At which pressure does the mean nearest-neighbour distance of ZnSnO3 (R32) reach 2.012 Å, within 0.003 Å? This was determined by PBE+D3(BJ) calculations in CP2K. Calculations are available only at 0, 5, 10 and 15 GPa.

The search begins at 0 GPa, where the result is 2.048 Å.

The result up to this point is too high. Given that pressure usually brings the atoms closer together, the setting 10 GPa is taken next, and it gives 2.013 Å. As this lies within the tolerance around the target value, 2.012 Å, the search stops here after two runs.